Matching a wanted gap between filled and empty levels within titanium-doped crystals: a computational search

Which of 8 titanium-doped crystals has a gap between filled and empty levels of 0.476 eV, within 0.040 eV? We calculate the gap between filled and empty levels one candidate at a time with r2SCAN+D3(BJ) in VASP 6.6.1. We start from the distance to the site's neighbours of the candidates, as found in earlier calculations.

| candidate | crystal structure | defect | mean distance to neighbours (Å) |
|---|---|---|---|
| HfSnS4 | P-3m1 | Ti-doped, cell of 24 atoms | 2.46 |
| BiSb3Te5Se | R3m | Ti-doped, cell of 30 atoms | 2.87 |
| Sb2Te2Se | R3m | Ti-doped, cell of 35 atoms | 2.76 |
| ZrSe2 | CdI2 type | Ti-doped, cell of 27 atoms | 2.59 |
| Sb2Se3 | Pnma | Ti-doped, cell of 40 atoms | 2.64 |
| Zr2HfS6 | P-3m1 | Ti-doped, cell of 36 atoms | 2.47 |
| ZrSnSe4 | P-3m1 | Ti-doped, cell of 24 atoms | 2.60 |
| Zr2HfSe6 | P-31m | Ti-doped, cell of 27 atoms | 2.59 |

We are guided by a trend from earlier results for titanium-doped crystals: a larger distance to the site's neighbours mostly comes with a smaller gap between filled and empty levels.

The first candidate is Ti-doped Zr2HfS6, with a gap between filled and empty levels of 0.995 eV.

The result is above the target. Next is Ti-doped Sb2Se3, with a larger distance to the site's neighbours of 2.64 Å, giving 0.380 eV.

Fitting a straight line to the last two results gives a distance to the site's neighbours near 2.61 Å. Running Ti-doped ZrSnSe4, at 2.60 Å, yields 0.061 eV.

Against expectation, Ti-doped ZrSnSe4 moved the result away from the target. The distance to the site's neighbours is clearly only part of the picture, and we continue. Since the value falls short, we try Ti-doped ZrSe2, whose distance to the site's neighbours is smaller at 2.59 Å. It gives 0.487 eV.

This is the crystal we were after, which completes the search.